## Search over share of N replaced by C for the lattice parameter a of Nb4N5 (I4/m)

This search looks for the share of N replaced by C that gives Nb4N5 (I4/m) a lattice parameter a of 7.042 Å, with a tolerance of 0.003 Å. All runs use PBE in VASP. The available settings are limited to 0, 20, 80 and 100 %.

Starting at 20 % gives a value of 7.027 Å. With the result too low and only one run so far, a second is made at 80 %: 7.037 Å. The last step went the right way but not far enough, so the next run is at 100 %. It gives 7.050 Å. No available setting meets the target of 7.042 Å. The results for the neighbouring settings 80 % and 100 % bracket it, but both lie outside the tolerance. 80 % comes closest, at 7.037 Å. A straight line between the two results crosses the target near 88 %.